Search among arsenic-doped crystals for a target substitution energy

Calculations with PET-OMat-S in UPET 0.3.1 are made for one candidate at a time to find which of 14 arsenic-doped crystals has a substitution energy of 1.04 eV to within 0.08 eV. Earlier calculations give the following values of change in volume per atom for the candidates.

| candidate | crystal structure | defect | change in volume (%) |
|---|---|---|---|
| ScIn3S6 | R3 | As-doped, cell of 30 atoms | 1.379 |
| Ag3SbS3 | R3c | As-doped, cell of 42 atoms | -0.589 |
| SiSn | P3m1 | As-doped, cell of 36 atoms | -1.004 |
| CdHgTeS | P-4m2 | As-doped, cell of 32 atoms | 0.576 |
| Co4Si3Ge | R3 | As-doped, cell of 32 atoms | 0.172 |
| MgCdSeS | R3m | As-doped, cell of 28 atoms | 1.599 |
| Zn3SeS2 | P3m1 | As-doped, cell of 24 atoms | 0.062 |
| Al4Te2SeS | Pm | As-doped, cell of 32 atoms | 1.262 |
| TaWMo3P5 | P3m1 | As-doped, cell of 40 atoms | 0.564 |
| ZnCN2 | I-42d | As-doped, cell of 32 atoms | 4.836 |
| Si4GeC3 | Amm2 | As-doped, cell of 32 atoms | -0.058 |
| Cr3Si | Pm-3n | As-doped, cell of 32 atoms | 0.485 |
| Co3Si | P6_3/mmc | As-doped, cell of 24 atoms | 0.795 |
| ZnSnBi2O6 | R3 | As-doped, cell of 40 atoms | 1.301 |

For arsenic-doped crystals, earlier results link a larger change in volume per atom to a mostly higher substitution energy. The next candidate is chosen on that basis.

First candidate: As-doped Cr3Si. Calculated substitution energy: 0.82 eV.

The result is too low. As-doped Co3Si, with a larger change in volume per atom (0.795 %), follows and gives 1.17 eV.

Since the result is above target, As-doped TaWMo3P5 is chosen for its smaller change in volume per atom of 0.564 %. It gives 0.95 eV.

This is too low, so a crystal with a larger change in volume per atom is next: As-doped CdHgTeS, with 0.576 %. It gives 1.08 eV.

The value agrees with 1.04 eV within tolerance, which identifies this crystal as the one being searched for.